Using LDA in GPAW, I calculate the bulk modulus of 14 crystals that contain silver one at a time until one reaches 187.49 GPa within 8.00 GPa. From earlier calculations I already have the formation energy for every candidate:

| candidate | structure | formation energy (eV/atom) |
|---|---|---|
| AgPt3 | Cu3Au type | 0.024 |
| HfInAg2 | Heusler | -0.132 |
| BeGaAgS3 | P-1 | -0.652 |
| Li2AlAg | Heusler | -0.180 |
| LiAgS | Cmcm | -0.661 |
| CaAgTeF | P4/nmm | -1.979 |
| NiCu2Ag | P4/mmm | 0.125 |
| Li2AgPb | F-43m | -0.334 |
| CuAgSn | I4/mmm | 0.016 |
| MgAgSn | half-Heusler | -0.230 |
| MgZnAg2 | Heusler | -0.184 |
| AgMo3 | Cu3Au type | 0.351 |
| ZrZnAg2 | Heusler | -0.147 |
| LiMg2Ag3 | P-3m1 | -0.254 |

Among crystals that contain silver, a higher formation energy has mostly gone with a higher bulk modulus in earlier results, and this guides my choice. First I calculate BeGaAgS3 and get 62.73 GPa. Too low, so I move to a higher formation energy and pick AgMo3 (0.351 eV/atom). The result is 257.06 GPa. Drawing a straight line through the last two points, I expect the target near a formation energy of -0.008 eV/atom. I take CuAgSn, at 0.016 eV/atom the nearest one left, and get 101.16 GPa. From the last two results, a linear estimate puts the target at a formation energy of about 0.202 eV/atom. Among the remaining crystals, NiCu2Ag is closest with 0.125 eV/atom. It gives 185.46 GPa. This crystal meets the target, and I end the search.